Calculations with PET-MAD-S 1.6 in UPET were used to locate the biaxial strain in the (001) plane at which the mean nearest-neighbour distance of Co2SbAsS2 (P2_1) came to 2.325 Å, within 0.002 Å. Only the settings -1.6, -0.8, 0, +0.8 and +1.6 % were available for the calculations.

The first run, at 0 %, gave 2.336 Å. The result was too high, so the next setting was taken on the side indicated by the relation that stretching a crystal usually moves its atoms apart. −1.6 % was then calculated, giving 2.313 Å.

A straight line through the last two runs reached the target at about −0.77 %. The nearest available setting, −0.8 %, gave 2.326 Å. With this value within the tolerance, the search ended.